## Selecting one of the films that contain nitrogen by its electron affinity

Target: an electron affinity of 3.9 eV, within 0.1 eV. Candidates: 13 films that contain nitrogen. Each is calculated with optB88-vdW in SIESTA, one at a time. The crystal structures were relaxed beforehand with PBEsol. The following table gives the band gap of every candidate. The values come from earlier calculations.

```
candidate          crystal structure                    film  band gap (eV)
Hf2N2O(100)                     C2/m                   4.4 Å            1.5
Si2GeN4(010)                  P2_1/m                   7.4 Å            0.9
Al2InB3N6(11-20)                   –  9 Å, In at the surface            0.8
ZnSiN2(11-20)                    R3m                   4.6 Å            1.1
InN(110)                 zinc blende                   7.1 Å            0.7
TiMoN2O2(001)                   C2/m                  12.6 Å            1.3
AlGa3In2N6(10-10)               P31m                  14.8 Å            1.3
AlBN2(11-20)                       –  9 Å, Al at the surface            2.8
Sc3Al2N5(110)                 I4/mmm                   6.5 Å            1.1
Ta3N5(001)                      Cmcm                   5.1 Å            0.7
GaIn3N4(010)                      Cm                   5.2 Å            0.5
Si3N4(0001)                   P6_3/m                   5.8 Å            2.3
Al2B3SbN6(11-20)                   –  9 Å, Sb at the surface            3.1
```

For films that contain nitrogen, a larger band gap mostly goes with a smaller electron affinity. The choice of candidate follows this.

TiMoN2O2(001) is calculated first. The electron affinity is 5.2 eV. To bring the value down, a crystal with a larger band gap is chosen. This is AlBN2(11-20) (2.8 eV), which gives 2.6 eV. A straight line through the last two results puts the target at a band gap of about 2.0 eV. Of those left, Si3N4(0001) is nearest, with 2.3 eV. It gives 4.0 eV. That is within the tolerance, so this crystal is the one sought. The search took three runs.